Which of these 11 crystals that contain iridium has a mean nearest-neighbour distance of 2.7723 Å, within 0.0300 Å? The mean nearest-neighbour distance is calculated with SevenNet-0 in SevenNet, one candidate at a time.

The mean atomic mass of each candidate is already known and listed below.

| candidate | mean atomic mass (u) |
|---|---|
| Co6Pd3Ir (Pm) | 86.51 |
| HfFeIr6 (Fm-3m) | 173.46 |
| IrSi (Pnma) | 110.15 |
| HfIrRu2O8 (Pmmm) | 58.40 |
| Al2CuIr (P4/mmm) | 77.43 |
| Li2GaIr (F-43m) | 68.96 |
| Al8NiCuIr2 (C222) | 60.21 |
| NiIrRuSi6 (I4mm) | 57.83 |
| Ni2Cu3Ir (P3m1) | 83.37 |
| KInIr (half-Heusler) | 115.38 |
| Ca2Ir3O8 (R-3m) | 60.37 |

For crystals that contain iridium, earlier results point to a simple pattern: the mean atomic mass and the mean nearest-neighbour distance tend to rise together. A higher mean atomic mass mostly means a larger mean nearest-neighbour distance, and the choice follows from that.

First up is NiIrRuSi6, with a result of 2.3935 Å. That is below the target. Next comes IrSi, with a higher mean atomic mass of 110.15 u, and it gives 2.4040 Å. That is too low, so the next candidate has a higher mean atomic mass: HfFeIr6, with 173.46 u. It gives 2.7535 Å. HfFeIr6 comes in at 2.7535 Å, which meets the target.